Among 10 films that contain tin, we look for one with an electron affinity of 3.1 eV within 0.1 eV, calculating the electron affinity with PBE in SIESTA for one candidate at a time. For each candidate, the band gap is already known from earlier calculations:

```json
[
  {"candidate": "ZnSnO3(100)", "crystal structure": "C2/m", "film": "12.6 Å", "band gap (eV)": 0.45},
  {"candidate": "Sn2SeS(100)", "crystal structure": "Pmn2_1", "film": "4.1 Å", "band gap (eV)": 0.89},
  {"candidate": "Mg2Sn2TeSeC2(11-20)", "crystal structure": "–", "film": "8 Å, Se at the surface", "band gap (eV)": 0.16},
  {"candidate": "ZnSnSbAs(110)", "crystal structure": "–", "film": "9 Å, As at the surface", "band gap (eV)": 0.24},
  {"candidate": "HfSnO4(100)", "crystal structure": "Cmmm", "film": "13.7 Å", "band gap (eV)": 1.32},
  {"candidate": "MgSnTeC(11-20)", "crystal structure": "–", "film": "8 Å, Te at the surface", "band gap (eV)": 0.30},
  {"candidate": "Sn2Pb3S5(010)", "crystal structure": "C2/m", "film": "4.2 Å", "band gap (eV)": 1.61},
  {"candidate": "Ba2SnO4(001)", "crystal structure": "I4/mmm", "film": "13.3 Å", "band gap (eV)": 2.28},
  {"candidate": "Si3GeSn2(100)", "crystal structure": "Imm2", "film": "6.2 Å, H-capped", "band gap (eV)": 0.96},
  {"candidate": "SiGe2Sn(11-20)", "crystal structure": "R3m", "film": "8.3 Å, H-capped", "band gap (eV)": 1.04}
]
```

The choice follows a trend from earlier results for films that contain tin: where the band gap is larger, the electron affinity is mostly smaller. We begin with Ba2SnO4(001), which gives 1.0 eV. This is too low, so we turn to a crystal with a smaller band gap: HfSnO4(100), with 1.32 eV, which gives 6.1 eV. To bring the result down, we take a crystal with a larger band gap, namely Sn2Pb3S5(010) at 1.61 eV. Its result is 3.1 eV. The result matches the target within the tolerance, which identifies this crystal as the one sought.